Tuning the volume per atom of KF (rock salt) by pressure

At what pressure does KF (rock salt) have a volume per atom of 17.51 Å³, within 0.30 Å³? PBE runs in the unnamed plane-wave code are used to find out. The available settings are -2, -1, 0, 0.3, 0.7, 1.5, 3, 5, 7.5 and 10 GPa, and nothing in between can be run.

A first calculation at 0 GPa returns 19.91 Å³.

Current value: too high. It is known that pressure lowers the volume per atom. Accordingly, 5 GPa comes next and gives 17.54 Å³.

That meets the target: 5 GPa, with 17.54 Å³, after two runs.